We look for the pressure at which the density of MnGa2SiO6 (P-6m2) reaches 4.91 g/cm³, within 0.02 g/cm³, using PET-OMat-S in UPET 0.3.1. Only the settings 0, 3, 6 and 9 GPa are available for runs.

First, at 0 GPa: 4.78 g/cm³. So far the result is too low. Given that pressure raises the density, 6 GPa is the natural next step, and it gives 5.02 g/cm³. Drawing a straight line through the last two points puts the target near 3.3 GPa. We run the closest available setting, 3 GPa, and get 4.91 g/cm³. This lies within the tolerance of the target, so the search ends after three runs.